We want to find the biaxial strain in the (010) plane at which Mn2CuBiTe4 (Cm) has a density of 5.48 g/cm³, to within 0.01 g/cm³, using PBE calculations in GPAW. Calculations are available only at the following settings: 0, +1.5, +3 and +4.5 %.

The first run, at 0 %, gives 5.63 g/cm³. With the result too high, we can rely on a simple physical fact: stretching a crystal usually lowers its density. The setting that this suggests next is +1.5 %, and it gives 5.56 g/cm³. From a linear estimate based on the last two runs, the target should be reached near +3.2 %. The closest setting we can use is +3 %, and it yields 5.48 g/cm³. The result lies within the tolerance of the target value, so no further runs are needed.